## Mean nearest-neighbour distance across crystals of two elements: locating a target value

The search covers 11 crystals of two elements, looking for a mean nearest-neighbour distance of 2.110 Å with a tolerance of 0.030 Å. Each candidate is calculated separately with optB88-vdW in CP2K 2026.2.

The mean atomic mass of each candidate is already known and listed below.

| candidate | structure | mean atomic mass (u) |
|---|---|---|
| ScPt3 | Cu3Au type | 157.5 |
| RuO2 | rutile | 44.4 |
| NbRu | CsCl type | 97.0 |
| WSi2 | I4/mmm | 80.0 |
| LuS | rock salt | 103.5 |
| RhRu | P-3m1 | 102.0 |
| NbZn2 | cubic Laves | 74.6 |
| SnO2 | I4_1/amd | 50.2 |
| Sb2S3 | R-3m | 67.9 |
| CsI | CsCl type | 129.9 |
| Hf5Se4 | I4/m | 134.3 |

Earlier results for crystals of two elements show that those with a higher mean atomic mass mostly have a larger mean nearest-neighbour distance, and this guides the choice of candidates. For CsI, the first candidate, the result is 3.972 Å. The next candidate, RuO2, has a lower mean atomic mass of 44.4 u, chosen because the last result was too high. Its result is 1.957 Å. A straight line through the last two results puts the target at a mean atomic mass of about 50.9 u. Of the remaining candidates, SnO2 comes nearest with 50.2 u and gives 2.093 Å. This is the crystal that matches 2.110 Å, found after three runs.